Finding the biaxial strain in its plane that gives WS2 (single layer) a chosen band gap

For WS2 (single layer), the question is which biaxial strain in its plane brings the band gap to 2.273 eV within 0.030 eV. Calculations with GLLB-SC in GPAW were used to find out. Before these calculations, the structures were relaxed using a different method, r2SCAN. The calculations were limited to the settings -1, -0.5, 0, +0.5 and +1 %. Any answer therefore refers to one of these values rather than to a point in between.

I started at 0 %, which gives 2.403 eV. The result is too high, and a second point is needed to know which way to go. At -1 % the value is 2.588 eV. A straight line through the last two runs reaches the target at about +0.70 %. The nearest available setting is +0.5 %, which gives 2.253 eV. This lies close enough to the target of 2.273 eV, and the search was therefore stopped after three runs.